# Which of the crystals of three elements meets a target formation energy

Here the question is which of 12 crystals of three elements reaches a formation energy of -0.2840 eV/atom, within 0.0600 eV/atom. We answer it by calculating one candidate after another with LDA in VASP.

Each candidate's mean atomic mass is known in advance, as the following table shows.

```
candidate	structure	mean atomic mass (u)
MgGa2As2	Cmmm	62.72
ScInO3	P3m1	41.55
Sb4Te3S3	Immm	96.60
Sb4Te5Se	C2/m	120.40
Al4PN3	P3m1	22.62
Ga3InSb4	R3m	101.38
TiAl6W	P4/mmm	49.20
InAuSb2	R3m	138.83
TaNbSb2	Imm2	129.34
Ti2SiN	P6_3/mmc	34.46
Cu2SeS	P3m1	59.53
Si14GePb	P-42m	42.06
```

Earlier results for crystals of three elements show that those with a higher mean atomic mass mostly have a higher formation energy, and this guides the choice of the next candidate. The first candidate is Cu2SeS, and its formation energy is -0.2235 eV/atom. Too high, so we pick a crystal with a lower mean atomic mass. The choice is TiAl6W, at 49.20 u, which gives -0.3046 eV/atom. This crystal fits the target of -0.2840 eV/atom, and the search concludes after two runs in total.